Here the aim was a lattice parameter a of 2.822 Å, within 0.060 Å, among 9 crystals of the NiAs type. Each candidate was calculated in turn at the AM05 level in VASP.

Known values of the mean atomic mass for all candidates are given in the following table.

| candidate | mean atomic mass (u) |
|---|---|
| MoN | 54.98 |
| ZnTe | 96.49 |
| PtSb | 158.42 |
| PtAs | 135.00 |
| HfN | 96.25 |
| SiC | 20.05 |
| TiSn | 83.29 |
| CdTe | 120.00 |
| PtBi | 202.03 |

Guided by earlier results for crystals of the NiAs type, candidates were chosen on the basis that a higher mean atomic mass mostly goes with a larger lattice parameter a among them.

1. We began with TiSn, whose lattice parameter a comes out as 3.775 Å.
2. Being too high, the value calls for a lower mean atomic mass. For SiC, with 20.05 u, the result is 2.848 Å.

The target is reached for SiC, at 2.848 Å, after two runs in total.